Finding the share of In replaced by Al that gives GaInSb2 (P3m1) a target lattice parameter c

To find the share of In replaced by Al at which GaInSb2 (P3m1) has a lattice parameter c of 7.221 Å (within 0.010 Å), I ran a series of MACE-MPA-0 calculations in MACE. It should be said that the calculations are restricted to 0, 33.3, 66.7 and 100 %.

At 33.3 %, the calculation gives 7.298 Å. The value is above the target. Since one point does not indicate the direction, I tried 0 % next, which gave 7.389 Å.

Drawing a straight line through the two most recent points puts the target near 61 %, so the next run is at 66.7 %, the closest setting available, and it yields 7.215 Å. This lies within the tolerance, so the search ends here.